The question for this part of the work was at what biaxial strain in the (010) plane the volume per atom of Al4SbAs2P (Pm) comes to 23.239 Å³, within 0.030 Å³. We answered it with PBEsol calculations in VASP. The calculations could only be carried out at -2.25, -1.5, -0.75 and 0 %, so the answer has to be read from these settings.

Our starting point was 0 %, where the calculation gave 23.698 Å³.

Since stretching a crystal usually gives it more volume, and the value found so far was too high, the search shifted to -1.5 %, where the result was 23.247 Å³.

This lies within the tolerance, so the search ended here after two runs.